## Determination of the strain along [0001] under uniaxial stress that gives CoPtO2 (R-3m) the required basal-plane Drude plasma energy

The question addressed here is which strain along [0001] under uniaxial stress gives CoPtO2 (R-3m) a basal-plane Drude plasma energy of 5.40 eV, with a tolerance of 0.01 eV. The answer is obtained from PBEsol calculations in VASP. Calculations are available only at the following settings: 0, +0.75, +1.5 and +2.25 %.

A first calculation is carried out at 0 %. It gives 5.54 eV. At the extreme setting used first, the computed value is too high. The remaining settings lie on a single side, and +1.5 % is taken next. It gives 5.40 eV. This is sufficiently close to 5.40 eV, and the search concludes at this point.